The target is a mean nearest-neighbour distance of 2.0895 Å (within 0.0020 Å) for TaMoCN (P-6m2). Calculations with PBEsol in the unnamed code locate the required thickness of a film with (11-20) faces. The accessible settings are limited to 5.4, 7.2, 9 and 10.8 Å.

The first run, at 10.8 Å, gives 2.0443 Å.
Starting from the outermost setting produced a result that was too low. This leaves one side of the range, and 7.2 Å is tried next, giving 2.0549 Å.
Moving further in the same direction, we run at 5.4 Å and obtain 2.0887 Å.
Agreement with the target of 2.0895 Å is within the tolerance, which concludes the search after three runs.